We searched among 11 crystals that contain gallium for one with a minimum direct gap of 1.20 eV, within 0.09 eV, calculating the minimum direct gap with PBEsol in Quantum ESPRESSO 7.5 for one candidate at a time. The table below lists the formation energy of each candidate, as known from earlier calculations.

| candidate | formation energy (eV/atom) |
|---|---|
| AlGa2P3 (I-4m2) | -0.4613 |
| GaB2PN2 (Cm) | -0.3941 |
| AlGaInAs3 (Cm) | -0.3058 |
| MgScGa3CdO8 (R3m) | -2.2294 |
| Al4GaSb3P2 (R3m) | -0.2293 |
| Li2AlGaO4 (C2/m) | -2.4196 |
| Al5GaSb6 (P31m) | -0.1126 |
| YAl4Ga3N8 (Pm) | -1.0828 |
| Zr2GaTlO6 (Amm2) | -2.3956 |
| Al3GaSe6 (Cm) | -0.7130 |
| YSc6GaN8 (C2) | -1.7858 |

Earlier results for crystals that contain gallium link a higher formation energy to a smaller minimum direct gap in most cases, and this tendency served as a guide in choosing among them. We began with Al5GaSb6, for which the calculation yields 0.74 eV. The value falls short of the target, and we therefore selected GaB2PN2, whose formation energy of -0.3941 eV/atom is lower. Its calculation gives 1.14 eV. Its value matches the target of 1.20 eV within the tolerance, so this is the crystal that was sought.